This run series determines the biaxial strain in the (110) plane at which the in-plane stress of YN (rock salt) reaches 3.4 GPa, within 0.6 GPa. Each run is an SOGGA calculation in VASP 6.6.1. Only the settings -1.6, -0.8, +0.8 and +1.6 % are available for runs.

The search starts at +1.6 %. The result is 5.9 GPa. The current value is too high. It is known that more stretching needs more tensile stress. The search therefore moves to +0.8 %, which gives 3.0 GPa. This meets the tolerance. The workflow ends the search.